This section describes a search for the share of O replaced by N that brings the lattice parameter a of Mg3ZnO4 (Pm-3m) to 4.2811 Å, with a tolerance of 0.0004 Å. All runs use PBE in VASP 6.6.1. The available settings are limited to 0, 3.12, 6.25 and 12.5 %, and no runs are possible at other values.

A first calculation at 3.12 % yields 4.2734 Å. The value obtained so far lies below the target. To determine the direction in which to proceed, a run at 0 % is added, and 4.2727 Å is obtained. The value moved away from the target. The setting is therefore changed in the opposite direction, to 6.25 %, where 4.2750 Å is obtained.

The value moved toward the target without reaching it. The setting is therefore advanced further, to 12.5 %, where 4.2812 Å is obtained. The search therefore ends, the target of 4.2811 Å having been reached within the tolerance after four runs. If the results are interpolated, a value of exactly 4.2811 Å corresponds to a setting of about 12.40 %.

The table below lists each run described above, in the order of execution.

```
share replaced (%)   a (Å)
3.12                4.2734
0                   4.2727
6.25                4.2750
12.5                4.2812
```